At which thickness of a film with (10-10) faces does the ionisation energy of AlN (P6_3/mmc) reach 4.703 eV, within 0.010 eV? We answer this with r2SCAN calculations in VASP 6.6.1. Runs can be performed at 8.6, 11.4, 14.3 and 17.2 Å, but not at any intermediate setting.

Starting at 14.3 Å, we obtain 4.740 eV. This is too high, and one run does not show which way to go, so we try 17.2 Å, which gives 4.705 eV. The run at 17.2 Å gives 4.705 eV and meets the target, so the search ends after two runs.